Goal: find which of 9 crystals that contain lead has an elastic constant C44 of 11.82 GPa, within 1.00 GPa. We calculate the elastic constant C44 one candidate at a time with PET-OMat-S in UPET. For each candidate, the volume per atom is already known from earlier calculations. The table collects these values.

| candidate | structure | volume per atom (Å³) |
|---|---|---|
| Li2CdPb | Heusler | 20.179 |
| Sn2PbTe2Se | P3m1 | 32.158 |
| PtRhPb4 | I422 | 23.741 |
| ZnPb2Te2Se | P-3m1 | 29.578 |
| GePb3S4 | P4/mmm | 25.543 |
| Sn2PbSe2S | P-3m1 | 27.510 |
| NbAlPb2O6 | P4/mmm | 12.670 |
| MnNiRhPb | F-43m | 15.668 |
| ZnPbS2 | P4/mmm | 22.462 |

For crystals that contain lead, earlier results link a larger volume per atom to a lower elastic constant C44 in most cases. That guides which candidate comes next.

We start with Li2CdPb and get 26.97 GPa. The result lies above the target. Next is PtRhPb4, whose volume per atom is larger (23.741 Å³), and it yields 12.40 GPa. This is the crystal we want, and the search ends.